This entry determines, by calculations with Tersoff in LAMMPS, the biaxial strain in the (0001) plane that brings the volume per atom of Si7Ge (R3) to 17.80 Å³ within 0.06 Å³. The available runs are limited to the settings -4.5, -3, -1.5 and 0 %.

The search begins at 0 %, which gives 18.64 Å³.

The last value was too high, and stretching a crystal usually gives it more volume. Accordingly, -3 % is tried next and yields 18.00 Å³.

A straight line through the last two runs reaches the target at about -3.9 %. The nearest available setting, -4.5 %, gives 17.69 Å³.

Between the adjacent settings -4.5 % and -3 % the result passes through the target of 17.80 Å³, but neither value is within the tolerance. The best available is -4.5 %, at 17.69 Å³. By linear interpolation the target would be reached at about -4.0 %.